Our task is to find the biaxial strain in the (0001) plane at which AlB2PN2 (P3m1) has a band gap of 0.445 eV, within 0.030 eV. Calculations with r2SCAN, run in VASP 6.6.1, will answer it. Only the settings -1.5, -0.75, 0, +0.75 and +1.5 % are open to calculation, and no values in between can be tried.

We begin at +1.5 % and obtain 0.568 eV.

Starting at an end of the range gave a value that was too high. That leaves a single direction to search in, and the next choice is 0 %. It yields 0.308 eV.

A linear estimate from the last two runs puts the target near +0.79 %. The nearest setting we can use is +0.75 %, and it gives 0.442 eV.

That is close enough to the target of 0.445 eV, so we stop.